The question is which of 13 films that contain selenium reaches a minimum direct gap of 2.318 eV, with a tolerance of 0.070 eV. PBE calculations in VASP test one candidate at a time.

The table lists the mean nearest-neighbour distance for each candidate, taken from earlier calculations.

```
candidate          crystal structure                     film  mean nearest-neighbour distance (Å)
PtSnSe4(110)                    Imma                   10.9 Å                               2.5277
TlSe(101)                     I4/mcm                   10.8 Å                               2.7863
LiSbSe2(010)                      Cm                    5.7 Å                               2.5756
ZnCdTeSe(11-20)                  R3m                    8.8 Å                               2.5432
MgSe(110)                  rock salt                    7.8 Å                               2.5839
NaAgSe(110)                        –  10 Å, Ag at the surface                               2.7798
CdHgTeSe(11-20)                  R3m                    9.1 Å                               2.6990
ZnCdSeS(11-20)                   R3m                    4.1 Å                               2.3718
CdSe(110)                zinc blende                    4.4 Å                               2.6034
Cd2SeS(11-20)                   R-3m                    7.9 Å                               2.5951
Cd5Te3Se2(110)                     –  12 Å, Se at the surface                               2.7443
Zn4CdSe4S(100)                  Imm2                    4.1 Å                               2.3784
Zn3Cd2SeS4(11-20)                R3m                    4.0 Å                               2.3453
```

Earlier results for films that contain selenium show that those with a larger mean nearest-neighbour distance mostly have a smaller minimum direct gap, and this guides the choice. The first candidate is TlSe(101), and its minimum direct gap comes out as 0.959 eV. That is too low, so a crystal with a smaller mean nearest-neighbour distance comes next: PtSnSe4(110), with 2.5277 Å. It gives 0.445 eV. Against expectation, the value for PtSnSe4(110) moves off target. Other factors besides mean nearest-neighbour distance play a part, and the search goes on. Since the value is too low, Zn3Cd2SeS4(11-20) follows, with its smaller mean nearest-neighbour distance of 2.3453 Å. The result is 2.420 eV. A straight line through the last two results puts the target at a mean nearest-neighbour distance of about 2.3547 Å. Of those left, ZnCdSeS(11-20) comes nearest (2.3718 Å), and it gives 2.260 eV. This crystal is the one that was looked for, so the search ends here.